Crystals of space group P2_1 screened by mean nearest-neighbour distance

This search looked among 13 crystals of space group P2_1 for one with a mean nearest-neighbour distance of 1.58 Å, within 0.04 Å. Candidates were calculated one after another using PBEsol in VASP.

Known values of mean atomic mass for the candidates are listed below.

\begin{tabular}{lr}
\hline
candidate & mean atomic mass (u) \\
\hline
NbInTe2O2 & 82.49 \\
Pd2Sb2PI & 102.37 \\
SnCO4 & 32.45 \\
Cs2HgCl4 & 86.89 \\
IrRuSiGe & 98.50 \\
NiRuSi2 & 53.98 \\
Sc2V2AlGaAs2 & 54.79 \\
Zn2SiGeN4 & 35.94 \\
AlNO4 & 17.50 \\
Pd2Sb2PBr & 94.54 \\
Al2NiPt & 76.93 \\
AlGaIn2N4 & 47.80 \\
Ga2FeCo & 63.56 \\
\hline
\end{tabular}

In earlier results for crystals of space group P2_1, those with a higher mean atomic mass mostly also had a larger mean nearest-neighbour distance, and this trend guided the search. AlGaIn2N4 was taken as the first candidate. Its mean nearest-neighbour distance was 1.96 Å. To bring the value down, a lower mean atomic mass was needed. AlNO4, with a mean atomic mass of 17.50 u, came next and gave 1.43 Å. From the last two results, a straight line pointed to a mean atomic mass of about 26.08 u. The remaining crystal closest to this was SnCO4, with 32.45 u. Its result was 1.59 Å. This was the crystal that had been looked for, and the search ended after three runs.